Determination of the biaxial strain in its plane that yields a prescribed film height in ZrSnSe4 (single layer)

For ZrSnSe4 (single layer), the biaxial strain in its plane giving a film height of 3.209 Å within 0.006 Å is searched for, using LDA as implemented in VASP 6.6.1. The settings considered here are restricted to -1.6, -0.8, 0, +0.8 and +1.6 %.

The search is begun at 0 %, where 3.183 Å is found. As the value lies below the target and one run alone does not indicate the trend, -0.8 % is tried next, giving 3.210 Å.

This lies within the tolerance, and the search was concluded after two runs. By interpolation between the runs, the target of exactly 3.209 Å is placed at about -0.770 %.